Matching a required band gap within a set of crystals of space group Cm that contain sulfur

Calculations with r2SCAN in the unnamed plane-wave code were run on one candidate at a time to find which of 12 crystals of space group Cm that contain sulfur had a band gap of 0.553 eV, within 0.100 eV. Before these calculations, the structures had been relaxed with PBE.

The table below gives the known mean atomic mass of each candidate.

```
candidate    mean atomic mass (u)
Cd5Te4S                       110
Ti4SN4O                        30
CdHgS2                         94
Ta3Se3S                       116
Na4SiGeS4O2                    29
ZnCd3Se2S2                     78
Cd7HgSe2S6                     84
LaTa2AlS8                      65
Ta3SeS3                       103
MgHgS2                         72
ZnHgS2                         83
Na4SiGeS5O                     31
```

For crystals of space group Cm that contain sulfur, earlier results indicated that band gap mostly fell as mean atomic mass rose, with a higher mean atomic mass giving a smaller band gap. Candidates were chosen accordingly.

The search began with Ta3SeS3, whose band gap came out as 0.000 eV.

Being too low, the value called for a crystal with a lower mean atomic mass. Cd7HgSe2S6, at 84 u, was chosen and gave 1.034 eV.

A straight line through the last two results put the target at a mean atomic mass of about 93 u. Of the remaining candidates, CdHgS2 came nearest, with 94 u, and it gave 0.593 eV.

This crystal was accepted as the one sought, which ended the search.